This search varies the biaxial strain in the (001) plane for ZrHfO4 (Pc). The target is a minimum direct gap of 3.780 eV, give or take 0.020 eV. The calculations use PBE in GPAW. We can run at -3, -1.5, 0, +1.5 and +3 %. No other settings are possible.

The search begins with a run at 0 %, which gives 3.859 eV. Too high so far. To find the direction, we try -1.5 %. The result is 3.966 eV. A straight line through the last two runs reaches the target at about +1.1 %. The nearest available setting is +1.5 %. It gives 3.781 eV. The result lies within the tolerance. No further runs are needed.